This section finds the pressure at which Si3GeSn2 (I-4m2) has a mean nearest-neighbour distance of 2.508 Å, within 0.002 Å. The runs use PBE in CP2K 2026.2. Runs are available only at 0, 1, 2 and 3 GPa.

The search starts at 0 GPa. This gives 2.547 Å. The next run uses 1 GPa and gives 2.533 Å. This choice follows from the last result, which was too high, and from the fact that pressure usually brings the atoms closer together. By a linear estimate from the last two runs, the target lies at about 2.8 GPa. The next run is at 3 GPa, the closest setting. It gives 2.508 Å. This lies close enough to the target of 2.508 Å. The search stops after three runs.